Using PBE in GPAW 26.7.0, we calculate the density of 15 crystals that contain chlorine one by one until we find a density of 3.81 g/cm³ within 0.20 g/cm³.

The table lists the mean atomic mass of the candidates, which is known in advance.

```
candidate,structure,mean atomic mass (u)
LaCuNCl,R3m,63.0
Na4Cl3F,Pm-3m,27.2
KGeAsCl2,P-6m2,51.5
Pb2ClOF,Cmme,97.0
ZnTl2I3Cl,P2_1,127.2
CsMgCl3,P6_3/mmc,52.7
BaTeCNCl,P2_1/m,65.3
Cu2ICl,Pmc2_1,72.4
K2HCl,P4/mbm,28.7
Cs2TeCl6,Fm-3m,67.3
Pb2SbCl,P3m1,142.9
NaHgCl2,P4/mmm,73.6
Cs4HCl2F,Cmmm,77.8
Cs2SnPbI3Cl3,Pmmm,107.9
Sr2ClF3,R3m,44.6
```

Earlier results for crystals that contain chlorine show that those with a higher mean atomic mass mostly have a higher density. We use this to decide which candidate to try next. Starting with Na4Cl3F, we find a density of 2.15 g/cm³. With the value too low, the next choice is BaTeCNCl, which has a higher mean atomic mass of 65.3 u and gives 3.80 g/cm³. We have found the crystal we were looking for, after two runs.